**A crystal with the target density among crystals that contain cadmium**

I looked for a crystal among 14 crystals that contain cadmium whose density is 4.614 g/cm³, allowing 0.100 g/cm³ either way, using PET-MAD-S 1.6 in UPET on one candidate at a time. I already have the mean atomic mass for all candidates, as follows.

```
candidate	structure	mean atomic mass (u)
Ba3CdF8	Pm-3m	56.4
MgCdGeSnO6	R3	42.4
Cd3PbS4	R3m	84.1
Cd6TeS5	C2	80.2
CdSiP2	P3m1	50.6
CdAg2SnSe2S2	Ama2	83.6
HgCdSe2	Cm	117.7
CdHgTeSe	P3m1	129.9
Ca3CdF8	Cmmm	32.1
CdHgSeS	P222_1	106.0
SrCd3F8	Pm-3m	48.1
Cd2Hg5Te7	R3m	151.5
ZnCd3S4	P-43m	66.4
ZrCdAu6Se6	R3	132.8
```

I rely on a trend seen in earlier results for crystals that contain cadmium: those with a higher mean atomic mass mostly have a higher density. The first candidate is Cd3PbS4, and its density comes out as 5.077 g/cm³. The result is too high. Next is ZnCd3S4, whose mean atomic mass is lower at 66.4 u, and it gives 4.636 g/cm³. So this is the one, found after two runs.